Matching a wanted transverse speed of sound among crystals of two elements

We have 11 crystals of two elements and want one with a transverse speed of sound of 3.804 km/s, give or take 0.090 km/s. Each candidate gets its own r2SCAN calculation in the unnamed code. Each candidate's mean nearest-neighbour distance comes from earlier calculations and appears in the table below.

```
candidate     structure  mean nearest-neighbour distance (Å)
ScS           rock salt                               2.6041
GeSn           wurtzite                               2.6492
GaN         zinc blende                               1.9476
LaSe          rock salt                               3.0536
CaCd          CsCl type                               3.3057
RuAs2              Pnnm                               2.4568
TaIr5              C2/m                               2.7285
MoC           NiAs type                               2.2027
IrPb          NiAs type                               2.7780
K2O        antifluorite                               2.7557
FeSe2              Pnnm                               2.3611
```

Among crystals of two elements, a larger mean nearest-neighbour distance mostly goes with a lower transverse speed of sound, according to earlier results. The search uses this to pick its next candidate.

We begin with LaSe, which gives 2.321 km/s. Since the value lies below the target, we choose RuAs2 for its smaller mean nearest-neighbour distance, 2.4568 Å. Its result is 3.811 km/s. This crystal fits the target, and the search finishes after two runs.